Search over biaxial strain in the (010) plane for the wanted volume per atom of Ni2SiGe (Pmn2_1)

The question for Ni2SiGe (Pmn2_1) is at which biaxial strain in the (010) plane its volume per atom reaches 12.754 Å³, within 0.020 Å³. We are answering it with PET-OMat-S calculations in UPET 0.3.1. We can carry out the calculations at -2, -1, 0, +1 and +2 %, and at no other settings.

At 0 %, the starting point, the result is 12.865 Å³.

Our current value is too high, and stretching a crystal usually gives it more volume. That tells us which side to search, so the next setting was -1 %, giving 12.757 Å³. That result falls inside the tolerance, which completes the search.